For Ti3SeS2 (Cm), the strain along [100] under uniaxial stress is varied until the uniaxial stress reaches -4.9 GPa within 0.5 GPa. Each run is a PBEsol calculation in the unnamed plane-wave code. Results are available for -1.6, -0.8, +0.8 and +1.6 %, and nowhere in between.

A first calculation at +0.8 % yields 2.4 GPa. It is known that more stretching needs more tensile stress. With the current value too high, the next setting is -0.8 %, and it gives -2.5 GPa. A straight line through the last two runs reaches the target at about -1.58 %. The nearest available setting is -1.6 %, which gives -5.1 GPa. This is within the tolerance, so the search ends here.